## Target effective hole mass among crystals of space group I-4m2

The search covers 13 crystals of space group I-4m2 and looks for an effective hole mass of 1.769 mₑ within 0.080 mₑ. Each candidate is calculated in turn with PBEsol in VASP 6.6.1.

Earlier calculations give the band gap of each candidate:

| candidate | band gap (eV) |
|---|---|
| B3SbP2 | 0.4 |
| LaTaSi2O8 | 3.0 |
| Lu2VPO8 | 3.1 |
| AlGa2AsP2 | 1.3 |
| Al2Ga2InP5 | 1.2 |
| Cd3TeSe2 | 0.4 |
| TiGeO4 | 2.5 |
| Ga5As4P | 0.7 |
| LaTi2TaO8 | 2.5 |
| VInSi2O8 | 1.1 |
| Al2InAsP2 | 1.4 |
| Cd7Se2S5 | 0.8 |
| Ga3AsP2 | 1.3 |

For crystals of space group I-4m2, the effective hole mass is mostly larger where the band gap is larger, according to earlier results. The next candidate is chosen on this basis.

1. The first candidate is AlGa2AsP2, with an effective hole mass of 0.212 mₑ.
2. Too low. A candidate with a larger band gap is next, TiGeO4 (2.5 eV), which gives 1.776 mₑ.

This is the crystal being looked for. The search ends after two runs.